The workflow calculates the elastic constant C33 of 9 crystals that contain vanadium, one at a time. It stops when a result lies within 10.0 GPa of 672.5 GPa. The calculations use MACE-MPA-0 in MACE. The table below gives the known volume per atom of each candidate. The values are taken from earlier calculations.

| candidate | volume per atom (Å³) |
|---|---|
| NbVC (P3m1) | 12.59 |
| TiVC (P3m1) | 11.93 |
| TaNbV2C4 (P4/mmm) | 10.25 |
| VRuN2 (P-6m2) | 9.20 |
| Zr2TiVN4 (P4mm) | 10.97 |
| VAlC2 (P6_3mc) | 11.78 |
| RbVCuN2 (P-4m2) | 16.80 |
| VCo3 (I4/mmm) | 11.07 |
| VCoP2 (P6_3/mmc) | 12.32 |

Earlier results for crystals that contain vanadium show that those with a larger volume per atom mostly have a lower elastic constant C33. This guides the choice of candidates.

1. The search starts with VAlC2. The result is 220.7 GPa.
2. The value is too low. TaNbV2C4 is calculated next, because its volume per atom of 10.25 Å³ is smaller. The result is 668.4 GPa.

The sought crystal has been found. No further candidates are checked.